Task: find the biaxial strain in the (001) plane at which the density of AlGaCu2O4 (Imm2) reaches 5.685 g/cm³, within 0.007 g/cm³. Calculations use PBEsol in VASP. The calculations cover -1, -0.5, 0, +0.5 and +1 %. No other settings are available.

First run, at 0 %: 5.721 g/cm³. The value so far is too high. Since stretching a crystal usually lowers its density, the next setting is +1 %. It gives 5.647 g/cm³. A straight line through the last two runs reaches the target at about +0.49 %. The nearest available setting is +0.5 %. It gives 5.684 g/cm³. The result is close enough to 5.685 g/cm³. The search ends here, after three runs.